At what share of Ba replaced by Sr does the mean nearest-neighbour distance of Ba3PbO (Pm-3m) come to 2.8599 Å, within 0.0090 Å? Calculations with MACE-MPA-0 in MACE answer this. The available settings are limited to 0, 33.3, 66.7 and 100 %.

We start at 100 % and get 2.8098 Å.

The first run already used a setting at one end of the range, and its result came out too low. That leaves only the settings on one side, so the next run uses 66.7 %, which gives 2.8631 Å.

The result falls within the tolerance, so the search is finished after two runs.

By interpolation between the runs, the setting for exactly 2.8599 Å is close to 68.7 %.